**Finding the pressure that gives Al4C3 (R-3m) its target elastic constant C13**

At which pressure does the elastic constant C13 of Al4C3 (R-3m) come to 77.23 GPa, within 2.00 GPa? We answer this with PET-OMAD-S runs in UPET 0.3.1. The only settings we can calculate are 0, 5, 10, 15 and 20 GPa.

First run at 0 GPa: 53.65 GPa. The first run sits at an end of the available settings and comes out too low. That leaves settings on one side only. Next is 10 GPa, which gives 77.66 GPa. That lies close enough to 77.23 GPa, and the search ends after two runs. Between the runs, interpolation places exactly 77.23 GPa at roughly 9.82 GPa.